## Finding the pressure that gives GaAgTe2 (I-42d) the wanted minimum direct gap

This entry searches for the pressure at which the minimum direct gap of GaAgTe2 (I-42d) is 0.78 eV, allowing 0.01 eV. r2SCAN calculations in VASP supply the values. The setup allows runs at 0, 0.5, 1 and 2 GPa, with no settings in between or beyond these.

At 0 GPa the result is 0.72 eV.

Only one direction is open now. The first run used the setting at the edge of the range and fell short, so the next run uses 1 GPa. Its result is 0.79 eV. This meets the target of 0.78 eV within the tolerance, which ends the search.